The aim is to find the pressure for which PbTe (rock salt) has a band gap of 0.64 eV, with a tolerance of 0.03 eV. Each run is a calculation with G0W0@PBE in ABINIT. Before these calculations, all structures had been relaxed with PBEsol. Calculations are available only at the following settings: 0, 1.5, 3 and 6 GPa.

At 0 GPa, the first run gives 0.92 eV.

With the first run at the edge of the range and its value too high, there is just one direction left. We continue with 3 GPa and obtain 0.75 eV.

A straight line through the two latest points meets the target at roughly 4.9 GPa, so the next run is at the nearest available setting, 6 GPa. It yields 0.58 eV.

The search ends without a match. Between 3 GPa and 6 GPa the result crosses 0.64 eV, yet both miss the tolerance. 6 GPa comes closest, giving 0.58 eV. By linear interpolation, the target would be reached near 4.9 GPa.